## Identifying one of the crystals that contain magnesium with a specified band gap

Of 16 crystals that contain magnesium, the one whose band gap equals 0.94 eV to within 0.10 eV is to be identified. Calculations are done singly, with PBEsol using Quantum ESPRESSO. The geometries were not relaxed in these calculations but taken from an earlier relaxation with PBE.

The mean atomic mass is already known for every candidate and is listed below.

| candidate | mean atomic mass (u) |
|---|---|
| CaMgF4 (Pmn2_1) | 23.4 |
| Mg4SiSnO8 (C2/m) | 26.6 |
| MgVAsP (P-6m2) | 45.3 |
| Mg3Cd3Se5S (P3m1) | 69.8 |
| MgZnCdSe3 (P3m1) | 73.2 |
| MgO (zinc blende) | 20.2 |
| MgVAs2 (P6_3/mmc) | 56.3 |
| MgZn2HgS4 (P3m1) | 60.5 |
| Mg2Cd2Te3Se (Pmm2) | 91.9 |
| MgSe (zinc blende) | 51.6 |
| Mg6ZnCdO8 (P4/mmm) | 28.2 |
| Mg5Te4S (R3m) | 66.4 |
| MgZnS2 (Pmc2_1) | 38.5 |
| Mg3Sn (Cu3Au type) | 47.9 |
| MgZnCdS3 (P3m1) | 49.7 |
| MgZnCdTe3 (P3m1) | 97.5 |

Previous results for crystals that contain magnesium point to an opposing tendency, namely that a higher mean atomic mass mostly accompanies a smaller band gap. This informs the choice. The first calculation, for MgSe, yielded 2.40 eV. The value lies above the target. The next calculation was for MgZnCdSe3, which has a higher mean atomic mass (73.2 u), and the result was 0.83 eV. Drawing a straight line through the previous two results pointed to a mean atomic mass of about 71.7 u. Among those left, Mg3Cd3Se5S (69.8 u) was closest. Its result was 0.99 eV. The result matches the target of 0.94 eV, so this is the crystal that was looked for. The search took three runs.